The aim was a static permittivity of 5.3 for KBr (CsCl type), with a tolerance of 0.2, reached by varying the pressure. All runs were done in VASP at the PBEsol level. Runs were available for 0, 2, 4 and 8 GPa, and only for these.

The run at 0 GPa came first and yielded 8.5. The first run used a setting at one end of the range and gave a value that was too high. The search therefore moved to the only side left and tried 4 GPa, which gave 6.0. Since the last step had not gone far enough, the search continued to 8 GPa. The result was 5.3. This was within the tolerance, and the search ended after three runs.